### Finding the biaxial strain in the (0001) plane that gives GaInP2 (R3m) a chosen maximum zone-centre phonon frequency without LO shift

The aim is a maximum zone-centre phonon frequency without LO shift of 342.13 cm⁻¹ for GaInP2 (R3m), within 0.70 cm⁻¹, and the setting to vary is the biaxial strain in the (0001) plane. Each run is a PBEsol calculation in VASP. Keep in mind that the only settings I am able to compute are -1.5, 0, +1.5 and +3 %.

The first run, at 0 %, gives 351.86 cm⁻¹.

Too high, then. I do not yet know which way to move, so I try -1.5 %, which gives 357.52 cm⁻¹.

From a straight line through the two latest points I estimate about +2.6 %. So I run at +3 %, the nearest setting available, and find 342.57 cm⁻¹.

The result lies within the tolerance of the target, so I am done after three runs.